Exercise: tuning the density of Ti3Co2Mo (Fmm2) through the strain along [100] under uniaxial stress

The task is to find the strain along [100] under uniaxial stress that brings the density of Ti3Co2Mo (Fmm2) to 6.791 g/cm³, within 0.005 g/cm³. Each run is a calculation with PBE in VASP 6.6.1. The allowed settings are 0, +1, +2 and +3 %, and no others.

A first calculation at 0 % yields 6.882 g/cm³.

We have a value that is too high. It is known that stretching a crystal usually lowers its density. That points the search toward +1 %. With +1 % we obtain 6.853 g/cm³.

We draw a straight line through the last two results. It meets the target near +3.1 %. We run at +3 %, the closest setting, and get 6.791 g/cm³.

The value matches the target within the tolerance. The search is complete after three runs.